We search for the share of Ge replaced by Sn that brings the lattice parameter b of SiGe3O8 (C2/m) to 5.925 Å. The tolerance is 0.030 Å. All runs use PBEsol+D3 in SIESTA 5.4.2. Runs are possible only at 0, 33.3, 66.7 and 100 %.

First run: at 100 %, the value is 6.239 Å. The first run sat at the edge of the available settings. Its value came out too high. All remaining candidates lie on one side, and 66.7 % is next. It yields 6.087 Å.

A straight line through the two latest points suggests 31 %. Running at 33.3 %, as close as the settings allow, gives 5.919 Å. This falls within the tolerance of the target value, 5.925 Å. The search ends after three runs.